From 9 crystals that contain lanthanum, find one with a band gap of 2.299 eV, to within 0.200 eV. Candidates are calculated singly with r2SCAN in VASP. The crystal structures were relaxed beforehand with another method, PBEsol. The mean atomic mass of each candidate is already known:

| candidate | structure | mean atomic mass (u) |
|---|---|---|
| LaTi2BiO6 | Cm | 53.96 |
| LaAl2Ag | P4/nmm | 75.19 |
| La2Zr2O7 | Fd-3m | 52.02 |
| La2MgNi2 | P4/mbm | 83.90 |
| KLaTi2O6 | Amm2 | 36.97 |
| LaBiO3 | R3c | 79.18 |
| La2AlFeSe6 | Fm-3m | 83.45 |
| NaLaTi2O6 | P4/mmm | 35.36 |
| LiLaW2O8 | I-4 | 53.46 |

Guide for the choice: in earlier results for crystals that contain lanthanum, the band gap is mostly smaller where the mean atomic mass is higher.

Starting with La2MgNi2, the result is 0.000 eV.

Since the value is too low, the search moves to a lower mean atomic mass. The choice is LaTi2BiO6 (53.96 u), which gives 0.000 eV.

To bring the value up, NaLaTi2O6 is taken next, since its mean atomic mass is lower (35.36 u). The result is 2.425 eV.

The search therefore ends here, after three runs, with the crystal that reaches 2.299 eV.